The isotopically pure lattice thermal conductivity at 300 K of NaMgAs (P4/nmm) is to be brought to 3.0 W/(m K), within 0.1 W/(m K), by adjusting the biaxial strain in the (001) plane. All runs use PBEsol in VASP 6.6.1. Results can be obtained at -2, -1, +1 and +2 %. Intermediate or additional settings are not available.

The search begins at +1 %, which gives 2.2 W/(m K).

The first value lies below the target. To determine which way to proceed, a second calculation is made at −2 %, giving 3.5 W/(m K).

The straight line through the previous two results meets the target at about −0.8 %. Taking the nearest available setting, −1 %, the value obtained is 3.0 W/(m K).

With this result inside the tolerance, the search stops.